We search 8 crystals that contain antimony for one with an effective hole mass of 0.139 mₑ to within 0.010 mₑ. Candidates are calculated one after another using r2SCAN in GPAW 26.7.0. The minimum direct gap of each candidate is known from earlier calculations and is listed in the following table.

| candidate | minimum direct gap (eV) |
|---|---|
| CaMnSbF (P4/nmm) | 1.062 |
| AlIn2SbAs2 (I-4m2) | 0.475 |
| Li3Sb (Fm-3m) | 2.948 |
| Al2SbAs (P-4m2) | 1.098 |
| AlGa3Sb4 (P3m1) | 0.495 |
| AlGa2Sb3 (Cm) | 0.662 |
| AlGa3SbAs3 (Cm) | 0.851 |
| AgSbS2 (C2/c) | 1.741 |

Earlier results for crystals that contain antimony show a tendency for the effective hole mass to be larger when the minimum direct gap is larger. This is used to guide the selection.

1. The first candidate is Li3Sb, with an effective hole mass of 0.305 mₑ.
2. The value exceeds the target, so we turn to a smaller minimum direct gap and calculate Al2SbAs (1.098 eV), which yields 0.224 mₑ.
3. Because this is too high, the search moves to AlGa3SbAs3, a crystal with a smaller minimum direct gap of 0.851 eV. Its result is 0.140 mₑ.

No further crystals need to be examined, since this one meets the target within the tolerance.